At which biaxial strain in the (111) plane does the maximum zone-centre phonon frequency without LO shift of LiCl (rock salt) reach 190 cm⁻¹, within 1 cm⁻¹? Calculations with PBEsol in VASP answer this. Sampling is restricted to 0, +1, +2 and +3 %, with nothing in between.

At 0 %, the first run gives 209 cm⁻¹. With the first run at a limit of the range and its value too high, the remaining choices all lie on one side. The run at +1 % yields 199 cm⁻¹. A straight line through the last two runs reaches the target at about +1.9 %. The nearest available setting, +2 %, gives 190 cm⁻¹. This falls within the tolerance, so the search for 190 cm⁻¹ ends with three runs.